For BaSn2AsP (P4mm), the pressure giving a mean nearest-neighbour distance of 2.7512 Å within 0.0070 Å is searched for, using PBEsol as implemented in VASP. The settings considered here are restricted to 0, 1.5, 3 and 6 GPa.

A first calculation at 0 GPa gives 2.7736 Å.

It is known that pressure usually brings the atoms closer together. With the current value too high, the calculation was therefore repeated at 1.5 GPa, which yielded 2.7385 Å. None of the available settings reproduces 2.7512 Å within the tolerance. It lies between the values for the adjacent settings 0 GPa and 1.5 GPa, of which 1.5 GPa is the closer, with 2.7385 Å. A straight line through both results reaches the target at approximately 1.0 GPa.